The question is which of 10 crystals of space group P3m1 has a mean nearest-neighbour distance of 2.488 Å, within 0.020 Å. The mean nearest-neighbour distance is calculated with GFN1-xTB in tblite, one candidate at a time. For all candidates, the mean atomic mass is available beforehand:

```json
[
  {"candidate": "NbSi7C8", "mean atomic mass (u)": 24},
  {"candidate": "AlGa2BAs4", "mean atomic mass (u)": 60},
  {"candidate": "Al5GaAs6", "mean atomic mass (u)": 55},
  {"candidate": "TaSi5Ge3C3", "mean atomic mass (u)": 48},
  {"candidate": "GaInAs2", "mean atomic mass (u)": 84},
  {"candidate": "AlGaIn2As4", "mean atomic mass (u)": 78},
  {"candidate": "AlB5As2N4", "mean atomic mass (u)": 24},
  {"candidate": "Al5Ga3As8", "mean atomic mass (u)": 59},
  {"candidate": "Ge15Sn", "mean atomic mass (u)": 76},
  {"candidate": "Ga6SbAs2P3", "mean atomic mass (u)": 65}
]
```

Earlier results for crystals of space group P3m1 show that those with a higher mean atomic mass mostly have a larger mean nearest-neighbour distance, and this guides the choice of candidates.

1. The first candidate is AlGa2BAs4, with a mean nearest-neighbour distance of 2.313 Å.
2. With the result below the target, the search moves to a higher mean atomic mass and takes Ge15Sn (76 u), which gives 2.510 Å.
3. The next candidate, Ga6SbAs2P3, has a lower mean atomic mass of 65 u, chosen because the last result was too high. Its result is 2.469 Å.

This crystal is the one sought, which ends the search after three runs.